Finding the right maximum zone-centre phonon frequency without LO shift among crystals of four elements

Which of these 9 crystals of four elements has a maximum zone-centre phonon frequency without LO shift of 238 cm⁻¹, give or take 10 cm⁻¹? We work through them one by one with PET-OMat-S runs in UPET 0.3.1.

Each candidate's volume per atom is known from previous calculations and listed below.

| candidate | structure | volume per atom (Å³) |
|---|---|---|
| ZrNb2Ru2N5 | Imm2 | 10.7 |
| CoMoSiGe | Pmm2 | 13.3 |
| LiTiC2O6 | R32 | 10.3 |
| ZrHf2TaSi8 | C222 | 15.9 |
| Ti2TaAl12Mo | P4/mmm | 15.6 |
| GaIn7Sb2As6 | Pm | 30.5 |
| Al5Ni2PtRu2 | P4/mmm | 13.2 |
| SnPb4Te4Se | Imm2 | 33.9 |
| CdW6SiSe6 | P-6 | 20.4 |

In earlier results for crystals of four elements, those with a larger volume per atom mostly showed a lower maximum zone-centre phonon frequency without LO shift. So we lean on the volume per atom when choosing.

The first run is ZrHf2TaSi8, giving 377 cm⁻¹. Too high, so we chose GaIn7Sb2As6, with a larger volume per atom of 30.5 Å³. It gives 222 cm⁻¹. Too low, so we chose CdW6SiSe6, with a smaller volume per atom of 20.4 Å³. It gives 236 cm⁻¹. That matches 238 cm⁻¹ within the tolerance, so this is our crystal.